Which of 10 crystals that contain iridium has a phonon-limited resistivity at 300 K of 6.9 μΩ cm, within 1.0 μΩ cm? The phonon-limited resistivity at 300 K is calculated with PBEsol in the unnamed plane-wave code, one candidate at a time. The table below collects the Drude plasma energy for every candidate, as found in earlier calculations.

```
candidate	structure	Drude plasma energy (eV)
PtIrWMo	Pmmm	6.2
PtRhIr2	P4mm	7.8
TiCu4Ir	F-43m	3.2
AlIr	CsCl type	4.4
TiIr3	I4/mmm	5.1
In3Ir2	P-3m1	5.3
IrRu3	P-6m2	8.0
Al2CuIr	Heusler	7.2
YIr2	cubic Laves	2.5
ZrTiIrMo	F-43m	5.1
```

In previous results for crystals that contain iridium, the phonon-limited resistivity at 300 K is mostly lower when the Drude plasma energy is higher. That trend guides which candidate to try. The first candidate is YIr2, with a phonon-limited resistivity at 300 K of 73.4 μΩ cm. Too high, so a higher Drude plasma energy is wanted next. PtRhIr2, with 7.8 eV, gives 7.0 μΩ cm. This crystal is the one that was looked for, so the search stops here.